For Cd5Te4Se (I4/mmm), we ask which pressure gives a volume per atom of 24.951 Å³, with a tolerance of 0.080 Å³, and answer it with PBEsol runs in VASP 6.6.1. Runs can be performed at 0, 1, 2, 3 and 4 GPa, but not at any intermediate setting.

At 0 GPa, the first result is 26.166 Å³. The value we have is too high, and pressure lowers the volume per atom. This places the next run at 1 GPa, which returns 25.742 Å³. A linear estimate from the last two results points to about 2.9 GPa, so we run at 3 GPa and obtain 24.989 Å³. This is within the tolerance, so the search ends here after three runs.